**Which of the crystals that contain tellurium has the wanted maximum zone-centre phonon frequency without LO shift?**

Which of 8 crystals that contain tellurium has a maximum zone-centre phonon frequency without LO shift of 315.95 cm⁻¹, within 10.00 cm⁻¹? I calculate the maximum zone-centre phonon frequency without LO shift with r2SCAN+D3(BJ) in the unnamed plane-wave code, one candidate at a time. The table shows the mean nearest-neighbour distance of the candidates, taken from earlier calculations.

| candidate | mean nearest-neighbour distance (Å) |
|---|---|
| BiTeBr (Pnma) | 3.005 |
| Ti3Te5Se (R3) | 2.660 |
| BiTeI (P3m1) | 3.118 |
| Al4TeSeS2 (P3m1) | 2.435 |
| Te2C (Pa-3) | 1.904 |
| BiTeS2 (C2) | 2.576 |
| ZrSnTe4 (P-3m1) | 2.923 |
| InTe (P-6m2) | 2.813 |

Within crystals that contain tellurium, the earlier data show that a larger mean nearest-neighbour distance usually means a lower maximum zone-centre phonon frequency without LO shift. This guides which crystal I look at next.

For BiTeI, the first crystal I calculate, the result is 152.94 cm⁻¹. Too low, so the next candidate should have a smaller mean nearest-neighbour distance. I pick ZrSnTe4, with 2.923 Å, which gives 211.91 cm⁻¹. If I draw a straight line through the last two results, the target falls at a mean nearest-neighbour distance of about 2.579 Å. The closest remaining candidate is BiTeS2, at 2.576 Å, and it yields 314.20 cm⁻¹. This crystal meets the requirement, so no further candidates need to be checked.